Among 11 bismuth-doped crystals, the search looks for one whose substitution energy comes to -1.128 eV, give or take 0.200 eV, calculating candidates one by one with HSE06 in the unnamed plane-wave code. Previous calculations supply the starting point here, namely the change in volume per atom of each candidate:

| candidate | crystal structure | defect | change in volume (%) |
|---|---|---|---|
| CaRu4Sn6 | I-42m | Bi-doped, cell of 33 atoms | 0.5 |
| La3SnO3 | C2/m | Bi-doped, cell of 28 atoms | 0.4 |
| Mg2Pd3Si | R-3m | Bi-doped, cell of 24 atoms | 4.9 |
| Mo3Sn | Pm-3n | Bi-doped, cell of 32 atoms | 0.6 |
| ZrCo2Si2 | I4/mmm | Bi-doped, cell of 25 atoms | 2.5 |
| MgTe | R3m | Bi-doped, cell of 42 atoms | 0.6 |
| LaNiAuSn2 | Cmme | Bi-doped, cell of 30 atoms | 0.8 |
| Ga4SnSb2Se | I-42m | Bi-doped, cell of 40 atoms | 0.5 |
| Cu2GeSe3 | Imm2 | Bi-doped, cell of 30 atoms | 2.1 |
| TaC | rock salt | Bi-doped, cell of 54 atoms | 1.6 |
| Ga2TeSe2 | I4_1md | Bi-doped, cell of 30 atoms | 0.1 |

Among bismuth-doped crystals, the change in volume per atom and the substitution energy tend to rise together in earlier results, so a larger change in volume per atom points to a higher substitution energy. This helps decide where to look.

For Bi-doped LaNiAuSn2, the first crystal tried, the result is 0.341 eV. The value lies above the target. A smaller change in volume per atom is needed, and Bi-doped La3SnO3, with 0.4 %, gives -0.993 eV. This result is close enough to the target of -1.128 eV, which makes this crystal the one sought.